# Finding the strain along [111] under uniaxial stress that gives NaF (rock salt) the wanted volume per atom

The goal is a volume per atom of 12.04 Å³ for NaF (rock salt), within 0.01 Å³. We vary the strain along [111] under uniaxial stress and calculate each setting with r2SCAN+D3(BJ) in GPAW 26.7.0. We pick the answer from -1, 0, +1 and +2 %, because those are the only settings we can run.

We begin with 0 %, which gives 11.99 Å³. With the value too low, we turn to +2 %, because stretching a crystal usually gives it more volume. This run gives 12.10 Å³.

A straight line through the last two runs reaches the target at about +0.9 %. The nearest available setting is +1 %, which gives 12.04 Å³. This meets the target of 12.04 Å³ within the tolerance, which ends the search after three runs.